Search over biaxial strain in the (0001) plane for a target band gap of ZnSnO3 (R32)

Calculations with HSE06@PBE in GPAW 26.7.0 were used to find the biaxial strain in the (0001) plane giving ZnSnO3 (R32) a band gap of 2.54 eV, within 0.02 eV. The structures used here came from an earlier relaxation with PBE. Only the settings -2.4, -1.2, 0, +1.2 and +2.4 % were available for the runs.

The first run, at 0 %, gave 2.74 eV. The value was too high. With only one run, the direction was unknown, so a second run followed at -2.4 %, giving 2.86 eV. The wrong way: a run on the other side, at +1.2 %, gave 2.64 eV. The last two runs, joined by a straight line, met the target near +2.8 %. The next run used +2.4 %, as near as was available, and gave 2.53 eV. With this the target was reached within the tolerance. The search took four runs in total.

All runs described above are listed below in the order in which they were made.

```
strain (%)  band gap (eV)
0                    2.74
-2.4                 2.86
1.2                  2.64
2.4                  2.53
```